**Volume per atom of Zn2SeS (P3m1) as a function of biaxial strain in the (0001) plane**

I wanted to know at which biaxial strain in the (0001) plane the volume per atom of Zn2SeS (P3m1) reaches 21.72 Å³, within 0.04 Å³. I answered this with calculations using Stillinger-Weber in LAMMPS 22 Jul 2025. The answer has to come from runs at -1.6, -0.8, 0, +0.8 and +1.6 %, as I cannot run at any other setting.

I started at 0 %, which gives 21.32 Å³. The current value is too low. From physics, stretching a crystal usually gives it more volume. The next setting is therefore +0.8 %, and there the value is 21.52 Å³.

A straight line through the two latest runs points to about +1.60 %. The nearest available setting is +1.6 %, where I obtained 21.71 Å³. That result lies close enough to the target of 21.72 Å³, and the search stops after three runs.